To find at which biaxial strain in the (001) plane the band gap of RbCaInP2 (P-4m2) comes to 1.29 eV, within 0.01 eV, we ran calculations with r2SCAN+D3(BJ) in GPAW 26.7.0. The calculations were performed on crystal structures previously relaxed with PBEsol. The available settings are limited to -2.4, -1.2, 0, +1.2 and +2.4 %, and no runs are possible between or beyond them.

The search begins at 0 %. The result is 1.17 eV. The result is too low. To see which way to move, a second run is made at -1.2 %, giving 1.23 eV.

Drawing a straight line through the last two results gives about -2.4 % for the target. The closest setting that can be run is -2.4 %. It gives 1.29 eV. That is within the accepted range of the target, so the search finishes here.